We have 11 crystals that contain lead. We want one with a minimum direct gap of 2.11 eV, give or take 0.09 eV. Each candidate is calculated separately with LDA in VASP. Keep in mind how the structures were prepared. They were relaxed earlier with PBE+D3(BJ). Before starting, look at the mean atomic mass. The table gives it for all candidates.

| candidate | structure | mean atomic mass (u) |
|---|---|---|
| TiPbCl6 | R3 | 58.47 |
| SnPb3O4 | Pm | 100.54 |
| CaPb3I8 | P-3m1 | 139.74 |
| Ca2SnPbF8 | P4mm | 46.50 |
| ZnPbTeSe | R3m | 119.79 |
| CaPbF4 | P4/nmm | 53.88 |
| HgPbTeSe | P6_3mc | 153.59 |
| ZnPb3O4 | I4mm | 93.87 |
| SiGePb2N4 | P3m1 | 71.39 |
| PbO | Pbcm | 111.60 |
| ZrGePb2O6 | Pmm2 | 67.42 |

We can use earlier results for crystals that contain lead. In these, a higher mean atomic mass usually comes with a smaller minimum direct gap. So the mean atomic mass helps us choose.

The first candidate is ZnPb3O4. Its minimum direct gap comes out as 1.79 eV.

This result is too low. So we pick a crystal with a lower mean atomic mass. We choose SiGePb2N4, whose mean atomic mass is 71.39 u. It gives 1.46 eV.

The result for SiGePb2N4 moved away from the target. This goes against the rule of thumb. So the mean atomic mass is not all that counts. We continue the search. Since the value is below the target, a crystal with a lower mean atomic mass is chosen next. This is CaPbF4, at 53.88 u, and it gives 4.09 eV.

By a straight line through the last two points, the target lies near 67.06 u in mean atomic mass. ZrGePb2O6 (67.42 u) is nearest and gives 2.08 eV.

This crystal fits. The search is over.